Which of 15 films with (100) faces has a work function of 4.607 eV, within 0.090 eV? Candidates are calculated one after another with PBEsol in GPAW. Each candidate's mean nearest-neighbour distance, taken from earlier calculations, is shown in the following table.

| candidate | crystal structure | film | mean nearest-neighbour distance (Å) |
|---|---|---|---|
| SiC(100) | Ama2 | 7.2 Å | 1.7202 |
| FeS2(100) | Pnnm | 6.6 Å | 2.1386 |
| V5S2O8(100) | – | 11 Å, S at the surface | 1.9014 |
| Cu2GeSe3(100) | Imm2 | 6.0 Å | 2.3519 |
| CaNi2Ge2(100) | I4/mmm | 4.0 Å | 2.3963 |
| TaNbAsP(100) | Imm2 | 8.4 Å | 2.4824 |
| BaMg2Pb2(100) | P4/nmm | 9.9 Å | 3.0475 |
| VO2(100) | rutile | 11.3 Å | 1.8462 |
| TaSiAs(100) | P4/nmm | 3.5 Å | 2.4682 |
| Ga4In(100) | P4/nbm | 11.4 Å | 2.6837 |
| Mn2CuSn(100) | Ama2 | 6.4 Å | 2.5904 |
| NaAlSi(100) | P4/nmm | 12.3 Å | 2.7031 |
| CeCu2Ge2(100) | I4/mmm | 8.2 Å | 2.5275 |
| ZrCuSiP(100) | P4/nmm | 3.6 Å | 2.3698 |
| CeIr2P2(100) | P4/nmm | 6.2 Å | 2.4627 |

In earlier results for films with (100) faces, crystals whose mean nearest-neighbour distance is larger mostly had a smaller work function. The search follows this rule within the family.

The search opens with VO2(100), whose work function comes out as 5.786 eV.

With the result too high, CaNi2Ge2(100) is chosen for its larger mean nearest-neighbour distance of 2.3963 Å. It returns 4.005 eV.

A straight line through the last two results puts the target at a mean nearest-neighbour distance of about 2.2104 Å. Of the remaining candidates, FeS2(100) comes nearest (2.1386 Å) and gives 4.852 eV.

The last two points, taken on a straight line, suggest a mean nearest-neighbour distance of about 2.2131 Å. The best remaining match is Cu2GeSe3(100), with 2.3519 Å, and its result is 5.152 eV.

Cu2GeSe3(100) does not follow the rule of thumb: its result lies further from the target. The mean nearest-neighbour distance is only part of the picture. Since the result exceeds the target, ZrCuSiP(100) follows, its mean nearest-neighbour distance being larger at 2.3698 Å. The result is 4.624 eV.

Here the crystal that was looked for is found, and no further candidates are needed.